### Searching crystals of space group Pmm2 that contain nitrogen for a chosen density

The task is to find which of 13 crystals of space group Pmm2 that contain nitrogen comes to a density of 4.9 g/cm³, allowing 0.3 g/cm³. The candidates are calculated with LDA in SIESTA, one at a time. The following table gives the mean atomic mass of all candidates, which is known beforehand.

```
candidate   mean atomic mass (u)
TaNbN2                     75.47
YScAlInN4                  41.46
ZrTiN2Cl2                  39.67
Ga2B2PN3                   29.26
HfTiN2Cl2                  54.21
ScNbBr2N2                  54.28
Ga2In2AsN3                 60.75
TiMoN2                     42.96
HfTaW2N4                   97.89
AlBSbN                     43.39
Al3Ga3P5N                  38.25
AlGaPN                     35.42
Al3P5N8                    21.74
```

Earlier results for crystals of space group Pmm2 that contain nitrogen show that those with a higher mean atomic mass mostly also have a higher density. This was used to guide the choice of candidates. The first candidate is ZrTiN2Cl2, and its density comes out as 3.8 g/cm³. The result lies below the target, so AlBSbN is tried next, as its mean atomic mass is higher (43.39 u). It gives 5.1 g/cm³. Since this lies within the tolerance, this crystal is the one being searched for.